Among 10 crystals of four elements, a transverse speed of sound of 2.0 km/s, within 0.1 km/s, is sought. Each candidate is calculated in turn with PBEsol in VASP 6.6.1.

The following table gives the known mean atomic mass of each candidate.

```
candidate,structure,mean atomic mass (u)
Ti2NbCN2,P3m1,38.11
Cd2SiGeO6,R3,42.15
TiNb2CN2,P-6m2,45.62
GaIn3Sb2P2,R3m,89.96
Al2CuAgSe4,I-4,67.66
RbKPtI6,F-43m,120.12
KMnCuS2,I-4m2,44.34
Li2MoGeO6,R-3,27.85
Cs2TiAg2Te4,P4_2/mcm,115.54
ZnCu2GeS4,I-42m,49.17
```

For crystals of four elements, earlier results link a higher mean atomic mass to a lower transverse speed of sound in most cases. The choice follows this rule. First candidate: RbKPtI6. Its transverse speed of sound comes out as 1.0 km/s. The value lies below the target, so GaIn3Sb2P2 is chosen for its lower mean atomic mass, 89.96 u. It yields 2.3 km/s. Too high. Next is a crystal with a higher mean atomic mass: Cs2TiAg2Te4, at 115.54 u. It gives 1.4 km/s. The three runs ended without a result for 2.0 km/s. No untried candidate has a mean atomic mass between 89.96 u and 115.54 u, the range in which the results and the search rule place the wanted crystal. The closest was GaIn3Sb2P2, with 2.3 km/s.